### Crystals of space group P-6m2 screened for a given density

We searched 13 crystals of space group P-6m2 for one with a density of 9.89 g/cm³, within 0.30 g/cm³, calculating the density of each candidate in turn with r2SCAN in VASP. The following table lists the mean atomic mass, already known for each candidate.

```
candidate	mean atomic mass (u)
Ca2Cu2AsP	52
HfSiO4	45
Ga2SbAs	84
Y4P2S3	57
ZrCo6Si2Ge4	61
Pd8SiPb3	125
InBC	46
Ca2ZnO3	32
Sr2IBrCl2	75
RbCaCO3F	29
NbNi6Mo	68
InCuPd	95
Co6WMo	79
```

Earlier results for crystals of space group P-6m2 showed that those with a higher mean atomic mass mostly had a higher density, and this guided the choice of candidates. Sr2IBrCl2 was taken first, and its density came out at 2.83 g/cm³. Because the last result was too low, Pd8SiPb3, with a higher mean atomic mass of 125 u, was calculated next and gave 11.99 g/cm³. Because the last result was too high, InCuPd, with a lower mean atomic mass of 95 u, was calculated next and gave 9.91 g/cm³. With this result close enough to 9.89 g/cm³, the search among the crystals was complete.